### Screening crystals that contain germanium for a target effective electron mass

Among 11 crystals that contain germanium, which one has an effective electron mass of 0.356 mₑ, to within 0.040 mₑ? Candidates are calculated one after the other with r2SCAN in GPAW 26.7.0.

For all candidates, the band gap has already been calculated. The values are collected below.

```
candidate           band gap (eV)
ZrSiGe2O8 (Pm)                2.1
Mg3Si2Ge2SnN8 (P1)            2.2
SiGe3O8 (P2/m)                3.0
Ge8Te5Se3 (Cm)                0.4
MgSiGeSnN4 (Cm)               1.4
Tl6SiGeF14 (Cmmm)             3.9
Si5Ge3Sn2 (Cm)                0.3
K2GeSnCl6 (Pm)                3.4
SiGeSn2O8 (Imm2)              2.5
MgGeAs2 (I-42d)               1.2
ZnGeO2 (Cmmm)                 0.7
```

For crystals that contain germanium, previous results indicate that the effective electron mass is mostly larger where the band gap is larger. The next candidate is chosen on this basis. The search begins with Tl6SiGeF14. Its effective electron mass is calculated to be 0.485 mₑ. Being above the target, this result points to a crystal with a smaller band gap. K2GeSnCl6, whose band gap is 3.4 eV, gives 1.722 mₑ. For K2GeSnCl6, the value departs from the target rather than approaching it. This indicates that other factors besides the band gap play a role. The search goes on. Since the result exceeds the target, the next candidate should have a smaller band gap. Si5Ge3Sn2, at 0.3 eV, is selected and yields 0.241 mₑ. Fitting a straight line to the last two points gives a band gap of roughly 0.5 eV for the target. Among the candidates left, Ge8Te5Se3, with 0.4 eV, is closest. Its result is 0.297 mₑ. This is too low, so a crystal with a larger band gap is chosen next: ZnGeO2, with a band gap of 0.7 eV. It gives 0.329 mₑ. This crystal is therefore the one sought, and the search ends after five runs.